Dependence of the strain normal to the plane of BeTe (wurtzite) on the biaxial strain in the (0001) plane

This section determines the biaxial strain in the (0001) plane that brings the strain normal to the plane of BeTe (wurtzite) to 0.86 %, to within 0.10 %, using vdW-DF-cx as implemented in SIESTA. Calculations are available only at the settings -1.5, -0.75, +0.75 and +1.5 %.

At −0.75 %, the first calculation yields 0.56 %.

The value so far is too low. Since a crystal that is stretched in a plane usually gets thinner across it, the next run used −1.5 %, which gave 0.87 %.

That result is within the tolerance, and the search is complete after two runs.

Between the runs, an interpolated estimate gives about −1.476 % as the setting for exactly 0.86 %.